# Finding the share of F replaced by H that gives K3TeF (Pm-3m) a chosen volume per atom

Using PET-MAD-S 1.6 in UPET, we look for the share of F replaced by H that brings the volume per atom of K3TeF (Pm-3m) to 29.94 Å³, within 0.07 Å³. Runs are available at 0, 33.3, 66.7 and 100 % and at no other setting, so the answer must be one of these.

A first calculation at 33.3 % gives 29.08 Å³. We fall short of the target, but one point does not tell us which way to move. A second run at 0 % gives 28.63 Å³. The last two runs, joined by a straight line, put the target at about 97 %. We take 100 % as the nearest setting and find 29.94 Å³. This is within the tolerance, so the search stops here.

All runs from the steps above appear below, listed in the order we made them.

| share replaced (%) | volume per atom (Å³) |
|---|---|
| 33.3 | 29.08 |
| 0 | 28.63 |
| 100 | 29.94 |